Among 12 crystals of three elements, a crystal with a minimum direct gap of 1.173 eV, within 0.100 eV, is sought. The candidates are calculated individually with r2SCAN in VASP. The geometries were not optimised in these runs but taken from relaxations performed with LDA. The candidates and their mean atomic mass, which is already known, are given below.

| candidate | mean atomic mass (u) |
|---|---|
| GaAlAs2 (P3m1) | 62 |
| BaSnS2 (P2_1/c) | 80 |
| Ga7InP8 (P3m1) | 53 |
| MgSn2O4 (C2/m) | 47 |
| Mg3ZnSe4 (P4/mmm) | 57 |
| Mg5CdTe6 (C2) | 83 |
| In2HgTe4 (I-4) | 134 |
| Ti3SnO8 (C2/m) | 33 |
| MgZnO2 (R-3m) | 30 |
| ScTaO4 (P-4m2) | 48 |
| AgBiO2 (R-3m) | 87 |
| ZrSiO4 (Amm2) | 31 |

Earlier results for crystals of three elements show that those with a higher mean atomic mass mostly have a smaller minimum direct gap. This relation guides the choice of the next candidate.

The search starts with ZrSiO4, and the result is 5.468 eV.

Being too high, the last result points to a higher mean atomic mass. AgBiO2, with 87 u, is calculated next and gives 2.368 eV.

The result is too high, so a crystal with a higher mean atomic mass is taken next: In2HgTe4, with a mean atomic mass of 134 u. It gives 1.037 eV.

Result: no crystal found. Judging by the results so far and the rule that guided the search, the mean atomic mass of the sought crystal is expected to lie between 87 u and 134 u. No untried candidate lies in this interval. The closest result was 1.037 eV, for In2HgTe4.